### The ionisation energy of films with (010) faces and the search for a target value

Which of 9 films with (010) faces has an ionisation energy of 7.958 eV, within 0.050 eV? To answer this, candidates are calculated one after another with HSE06@PBE in GPAW 26.7.0. All structures used here had first been relaxed with r2SCAN. Earlier calculations give the following values of band gap for the candidates.

| candidate | crystal structure | film | band gap (eV) |
|---|---|---|---|
| Ga6As5P(010) | Cm | 11.9 Å | 1.6 |
| Si5Sn(010) | Imm2 | 17.8 Å, H-capped | 1.1 |
| AlGa4As5(010) | Cm | 8.1 Å | 1.7 |
| K4HfCS6(010) | Imm2 | 17.0 Å | 2.7 |
| AlGa2As2P(010) | Cm | 7.9 Å | 1.8 |
| PbCl2(010) | Pnma | 6.7 Å | 3.7 |
| Zn5HgTe6(010) | Cm | 6.5 Å | 2.2 |
| MgZnO2(010) | Pmc2_1 | 16.8 Å | 3.5 |
| YGaIn2N4(010) | Cm | 5.4 Å | 1.5 |

Earlier results for films with (010) faces show that those with a larger band gap mostly have a higher ionisation energy. This was used to guide the choice of the next candidate.

The first candidate is YGaIn2N4(010), and its ionisation energy comes out as 5.220 eV. Because this is too low, we move to a larger band gap and calculate PbCl2(010), whose band gap is 3.7 eV. This gives 7.966 eV. This crystal meets the target within the tolerance, which ended the search after two runs.